For TiSiO4 (F-43m), a lattice parameter a of 7.926 Å is wanted, within 0.007 Å. The pressure that gives it is found from BLYP calculations in SIESTA 5.4.2. The runs are limited to 0, 2, 4 and 6 GPa.

A first run at 0 GPa gives 8.015 Å. The present value is too high. The side to search is set by a known relation: pressure usually shortens the lattice parameters. Accordingly 2 GPa is used. It yields 7.967 Å. A straight line through the last two runs reaches the target at about 3.7 GPa. The nearest available setting is 4 GPa. It gives 7.922 Å. With this, the tolerance is met after three runs. No further runs are made.